**Searching crystals of space group I-4 for a target formation energy**

Question: which of 15 crystals of space group I-4 reaches a formation energy of -1.5743 eV/atom, within 0.1000 eV/atom? Candidates are taken one by one and calculated with MACE-MPA-0 in MACE 0.3.16.

The volume per atom of each candidate is known from earlier calculations:

```
candidate	volume per atom (Å³)
BPO4	11.07
ZnCdSn2As4	27.77
BaSrRuSnO6	13.75
TaNbAl2O8	10.02
Be2SiSnP4	18.34
BaCaZrHfO6	14.23
RbLaAu4O8	15.12
Ga2HgSe4	27.42
NaGa2AgTe4	33.57
HfSi4GeN8	10.99
Mg2SiGeAs4	24.77
KIn2AgSe4	32.03
TiSi5N8	10.30
AlInAg2Te4	33.34
Mg2SiSnN4	12.61
```

For crystals of space group I-4, earlier results suggest that volume per atom and formation energy rise together: a larger volume per atom usually means a higher formation energy. This is how the candidates are chosen.

First calculated: Mg2SiSnN4, giving -0.7799 eV/atom. The result is too high. We move to a crystal with a smaller volume per atom, TaNbAl2O8 (10.02 Å³), which gives -2.9462 eV/atom. From the last two results, a straight line meets the target at a volume per atom of roughly 11.66 Å³. Among those left, BPO4 is nearest with 11.07 Å³, and its result is -2.4841 eV/atom. No crystal was found. Over three runs, the results narrowed the expected volume per atom to the range from 11.07 Å³ to 12.61 Å³, and the rule used for the search points to the same range. None of the remaining candidates has a volume per atom there. Mg2SiSnN4 came closest, with -0.7799 eV/atom.